At what number of layers does the band gap of SnSeS (P3m1) come to 1.86 eV, within 0.05 eV? This is answered by calculations with GLLB-SC, carried out in GPAW. The geometries were not relaxed with the method used for the values here, but with r2SCAN+D3(BJ). Within this data set, results can only be looked up at 1, 2, 3 and 5 layers.

The search starts at 2 layers, where the result is 1.67 eV. Too low so far. A second point is needed to find the direction, and the run at 5 layers gives 0.83 eV. That moved away from the target. The search therefore turns to 1 layer, on the other side, which gives 1.89 eV. This is within the tolerance, and the search ends after three runs.